The task is set for CsAu3Se2 (P-3m1). At which biaxial strain in the (10-10) plane does its volume per atom come to 29.03 Å³, within 0.03 Å³? Calculations with PBEsol in the unnamed plane-wave code are used to answer this. No settings other than -2.25, -1.5, -0.75 and 0 % can be used for the runs.

A first run at 0 % gives 29.60 Å³. -0.75 % is chosen next. The reason is that the current value is too high and stretching a crystal usually gives it more volume. The run at -0.75 % gives 29.40 Å³. The last two runs are joined by a straight line. It meets the target at about -2.14 %. At -2.25 %, the nearest setting, 29.04 Å³ is found. This lies within the tolerance of the target. The search is finished after three runs.